Searching crystals of space group P4/mmm that contain ruthenium for a target Young's modulus

Which of 10 crystals of space group P4/mmm that contain ruthenium has a Young's modulus of 149 GPa, within 7 GPa? We calculate the Young's modulus one candidate at a time with PBEsol in Quantum ESPRESSO 7.5. Earlier work has given us the volume per atom for all candidates, shown in the following table.

\begin{tabular}{lr}
\hline
candidate & volume per atom (Å³) \\
\hline
NiRu & 11.91 \\
Ti2RuMo & 14.67 \\
PdRu & 13.93 \\
PtRu & 14.10 \\
Sc2CuRu & 16.08 \\
ScZrRu2 & 16.33 \\
TiNbRu6 & 14.02 \\
TiNb2Ru3 & 14.98 \\
Ti2CuRu & 14.02 \\
Al2RuOs & 13.29 \\
\hline
\end{tabular}

Earlier results for crystals of space group P4/mmm that contain ruthenium show that those with a larger volume per atom mostly have a lower Young's modulus. We use this to guide the choice. Our first calculation is for Al2RuOs, and it gives a Young's modulus of 310 GPa. We need to come down, so we try a larger volume per atom: Sc2CuRu at 16.08 Å³, which gives 149 GPa. This is close enough, so the search ends with this crystal after two runs.